Target: an ionisation energy of 4.57 eV ± 0.05 eV. Candidates: 11 films with (100) faces. Method: PBE, CP2K, one candidate per run. Geometries were taken from a prior relaxation with PBEsol. The table below lists the band gap of each candidate, taken from earlier calculations.

| candidate | crystal structure | film | band gap (eV) |
|---|---|---|---|
| Al2B3N5(100) | C2 | 9.4 Å | 3.531 |
| AlBN2(100) | Pmn2_1 | 9.9 Å | 2.983 |
| Ag3PS4(100) | Pmn2_1 | 7.5 Å | 2.134 |
| Zn2CdTe3(100) | I-4m2 | 11.0 Å | 1.551 |
| SrBrF(100) | P4/nmm | 6.3 Å | 3.866 |
| Zn2TeSe(100) | Pmn2_1 | 8.3 Å | 2.158 |
| SiGe2Sn(100) | Pmn2_1 | 8.2 Å, H-capped | 1.125 |
| ZnCl2(100) | Pna2_1 | 9.6 Å | 3.244 |
| LiInO2(100) | I4_1/amd | 6.5 Å | 1.880 |
| Si3Ge(100) | Pmn2_1 | 11.6 Å, H-capped | 0.971 |
| AgBiTeO(100) | P4/nmm | 4.1 Å | 0.518 |

For films with (100) faces, previous results show that the ionisation energy is mostly higher where the band gap is larger. The next candidate is chosen with this in mind. The search starts with ZnCl2(100), which gives 7.10 eV. Too high. Moving to a smaller band gap, the search takes AgBiTeO(100), whose band gap is 0.518 eV, and obtains 4.31 eV. The last two results, taken on a straight line, point to a band gap of about 0.772 eV. The next candidate is therefore Si3Ge(100) (0.971 eV), giving 4.58 eV. That identifies the crystal in question, and the search stops here.